Calculations with LDA in CP2K are used to find at which strain along [0001] under uniaxial stress the uniaxial stress of Ni3Sn2S2 (R-3m) comes to 1.87 GPa, within 0.40 GPa. Runs are possible only at -2.4, -1.2, +1.2 and +2.4 %.

A first calculation at −2.4 % yields −4.09 GPa. So far the value is too low. We know that more stretching needs more tensile stress. The search therefore moves to +1.2 % and obtains 1.72 GPa. The result meets the target of 1.87 GPa within the tolerance. The search ends after two runs.